## Matching a prescribed surface energy within a set of films with (110) faces

Aim: a crystal among 12 films with (110) faces with a surface energy of 0.615 J/m², within 0.070 J/m². Method: r2SCAN in VASP, one candidate at a time. The table below lists the mean nearest-neighbour distance of each candidate, taken from earlier calculations.

\begin{tabular}{lrrr}
\hline
candidate & crystal structure & film & mean nearest-neighbour distance (Å) \\
\hline
CuBr(110) & zinc blende & 10.1 Å & 2.40 \\
LiMgPdSn(110) & F-43m & 4.5 Å & 2.69 \\
LaTe(110) & rock salt & 9.0 Å & 3.18 \\
Cs2IBr(110) & P4/mmm & 12.4 Å & 3.76 \\
BSb(110) & zinc blende & 7.4 Å & 2.24 \\
LaSe(110) & rock salt & 8.5 Å & 2.99 \\
MgO(110) & rock salt & 19.3 Å & 2.06 \\
Si2GeC(110) & I-42d & 7.0 Å & 1.98 \\
ScInAu2(110) & Heusler & 4.7 Å & 2.83 \\
ZrO2(110) & I4\_1/amd & 4.2 Å & 1.97 \\
Li2InNi(110) & F-43m & 4.3 Å & 2.54 \\
AlPt(110) & CsCl type & 6.5 Å & 2.60 \\
\hline
\end{tabular}

In earlier results for films with (110) faces, the ones with a larger mean nearest-neighbour distance have mostly shown a lower surface energy. This guides which candidate I try next.

The first candidate is ScInAu2(110), which gives 0.967 J/m².

The value is above the target. I move to LaTe(110), whose mean nearest-neighbour distance is larger (3.18 Å), and obtain 0.769 J/m².

The last value is too high. I continue with Cs2IBr(110), whose mean nearest-neighbour distance of 3.76 Å is larger, and get 0.145 J/m².

I stopped the search after three runs. The results and the search rule point to a mean nearest-neighbour distance between 3.18 Å and 3.76 Å for a crystal with a value near 0.615 J/m², yet no candidate I have not yet computed lies in this interval. Of the crystals computed, LaTe(110) came closest, with 0.769 J/m².